Here we search for the strain along [100] under uniaxial stress that gives ZrTa3C4 (C2/m) a transverse strain of -0.37 %, within 0.04 %, using r2SCAN in VASP. Only the settings -1.6, -0.8, +0.8 and +1.6 % are available for runs.

We start at -0.8 % and get 0.20 %. The value is too high. Since a crystal that is stretched in one direction usually shrinks across it, the next setting to try is +0.8 %, which gives -0.20 %.

Draw a straight line through the last two results: it hits the target near +1.48 %. The nearest setting we can use is +1.6 %, and it gives -0.38 %. That is close enough to the target of -0.37 %, and we are done after three runs.